# Log: screening crystals of space group P3m1 by minimum optical phonon frequency

I want to find which of 9 crystals of space group P3m1 has a minimum optical phonon frequency of 67.9 cm⁻¹, within 3.0 cm⁻¹. I calculate the minimum optical phonon frequency for one candidate at a time with rev-vdW-DF2 in Quantum ESPRESSO.

The table below gives the mean atomic mass of each candidate, which I already had.

```
candidate  mean atomic mass (u)
AlSiPS                       30
Cd2PI                        96
AlSnPS                       52
Ag2PbBiI                    152
TiWTe3Se                    116
AlBCO                        16
Ag2PbAsI                    125
Mo2TeSeS2                    77
PbIBr                       138
```

Previous results for crystals of space group P3m1 link a higher mean atomic mass with a lower minimum optical phonon frequency in most cases, and I choose the next candidate with that in mind.

The first candidate is Cd2PI, and its minimum optical phonon frequency comes out as 30.1 cm⁻¹. That is too low, so next is a crystal with a lower mean atomic mass: AlSnPS, at 52 u. It gives 69.0 cm⁻¹. This is within tolerance, so the search ends here after two runs.